The task: among 12 germanium vacancies in crystals that contain nitrogen, find a crystal with a defect formation energy of 8.4 eV, within 0.2 eV. GPAW with PBEsol calculates one candidate after another.

Earlier calculations give the outward shift of the neighbours of each candidate, as the following table lists.

```
candidate,crystal structure,defect,mean outward shift of neighbours (Å)
HfSiGe4N8,C2/m,"Ge vacancy (6-fold site), cell of 27 atoms",0.368
Ge3N4,P31c,"Ge vacancy (site 1 of 2), cell of 27 atoms",0.087
SiGe3Sn2N8,Pm,"Ge vacancy (site 3 of 3), cell of 27 atoms",0.003
Si2GeN4,P2_1/m,"Ge vacancy, cell of 27 atoms",0.054
Si3Ge3N8,R3,"Ge vacancy, cell of 27 atoms",-0.016
SiGe5N8,R-3m,"Ge vacancy (6-fold site), cell of 27 atoms",0.135
SiGeN2O,Cm,"Ge vacancy, cell of 29 atoms",-0.098
Ge3Sn3N8,Imm2,"Ge vacancy (6-fold site), cell of 27 atoms",0.486
Si2Ge3SnN8,C2,"Ge vacancy (site 1 of 2), cell of 27 atoms",0.118
Ge2SiN4,P2_1/m,"Ge vacancy (site 2 of 2), cell of 27 atoms",0.023
ZnGeN2,R3m,"Ge vacancy, −0.8% biaxial strain in the (0001) plane, cell of 27 atoms",0.260
SiGe3N4O2,P1,"Ge vacancy (site 1 of 3), cell of 29 atoms",0.059
```

Earlier results for germanium vacancies in crystals that contain nitrogen guide the search. In these crystals, the defect formation energy is mostly lower when the outward shift of the neighbours is larger.

A first calculation for the Ge vacancy in SiGe3N4O2 yields 10.2 eV.

A larger outward shift of the neighbours should bring the value down, so we try the Ge vacancy in ZnGeN2 (0.260 Å) and find 4.8 eV.

From a straight line through the last two results, the target corresponds to an outward shift of the neighbours of about 0.126 Å. Of the crystals left, the Ge vacancy in Si2Ge3SnN8 (0.118 Å) fits best and returns 8.4 eV.

This crystal is therefore the one the search looks for.